# Pressure needed for a given density in InBP2 (R3m)

Which pressure gives InBP2 (R3m) a density of 4.592 g/cm³, within 0.020 g/cm³? Runs with PBEsol in GPAW settle it. The search is limited to 0, 1.5, 3, 4.5 and 6 GPa, as runs at other settings are not possible.

The first run, at 0 GPa, gives 4.364 g/cm³. So far the result is too low. Because pressure raises the density, the search moves to 3 GPa, which gives 4.522 g/cm³. A straight line through the two latest runs points to about 4.3 GPa. The run at 4.5 GPa, closest to it, gives 4.599 g/cm³. This is within the tolerance of the target, so the search ends.